The aim is to set the share of C replaced by Si so that CN (Pnnm) reaches a formation energy of -0.4820 eV/atom, to within 0.0600 eV/atom. Calculations with HSE06 in VASP are used for this. Calculations can be run at 0, 25, 50, 75 and 100 %, and at no other setting.

Run one, at 50 %, returns -0.0611 eV/atom. That is too high. A second point is needed to see the trend. At 100 % the value is -0.9569 eV/atom. Fit a straight line to the last two points. It meets the target at about 73 %. So the next run is at 75 %, the nearest setting, and gives -0.4500 eV/atom. That lies within the tolerance. The search is complete after three runs.